Find the thickness of a film with (001) faces for which the mean nearest-neighbour distance of NbC (rock salt) is 2.138 Å, to within 0.004 Å. The mean nearest-neighbour distance comes from r2SCAN calculations in the unnamed plane-wave code. The available settings are 4.5, 9, 13.4 and 17.9 Å. There are no runs at any other setting.

Starting point: 17.9 Å, which gives 2.200 Å.

We started at one end of the settings and landed too high. So the search continues on the only side left, with 9 Å, giving 2.139 Å. This lies within the tolerance of the target, and the search is done.